Matching the band gap of RbBr (rock salt) to a target value through the pressure

At which pressure does the band gap of RbBr (rock salt) come to 4.076 eV, within 0.030 eV? This is determined with PBEsol in CP2K. Calculations are available for 0, 1.5, 3 and 4.5 GPa only.

The first calculation, at 4.5 GPa, results in 4.590 eV. The first run was made at the extreme setting and gave a value that is too high, so only settings on one side remain. The next run, at 3 GPa, gives 4.452 eV. Linear estimation from the last two results gives about -1.1 GPa. At 0 GPa, the nearest setting available, 4.083 eV is obtained. This result lies within the tolerance, so no further runs are made.